### A screen of crystals that contain sulfur for a chosen maximum zone-centre phonon frequency without LO shift

Among 9 crystals that contain sulfur, we looked for one with a maximum zone-centre phonon frequency without LO shift of 234.0 cm⁻¹, within 6.0 cm⁻¹. The maximum zone-centre phonon frequency without LO shift was calculated with PET-MAD-S 1.6 in UPET, candidate by candidate.

Earlier calculations gave the mean nearest-neighbour distance of each candidate. The table lists them.

| candidate | structure | mean nearest-neighbour distance (Å) |
|---|---|---|
| SnAs2S4 | Pnma | 2.377 |
| Ba2SrS3 | Immm | 3.106 |
| BaPd2CS | P4mm | 2.444 |
| MgZnS2 | P3m1 | 2.367 |
| Zn2HgTe2S | P3m1 | 2.576 |
| CuGeAsS | R3m | 2.287 |
| ZrZnCu2Se3S | P1 | 2.357 |
| Zn4Sb2S | P4/mmm | 2.653 |
| CaMg2CdS4 | Cm | 2.492 |

Among crystals that contain sulfur, a larger mean nearest-neighbour distance had mostly gone with a lower maximum zone-centre phonon frequency without LO shift in earlier results. We used this to choose.

Ba2SrS3 was calculated first. The maximum zone-centre phonon frequency without LO shift was 213.5 cm⁻¹.

Below the target. A crystal with a smaller mean nearest-neighbour distance was needed. We took Zn4Sb2S (2.653 Å), which gave 233.4 cm⁻¹.

The crystal matched the target. We stopped here.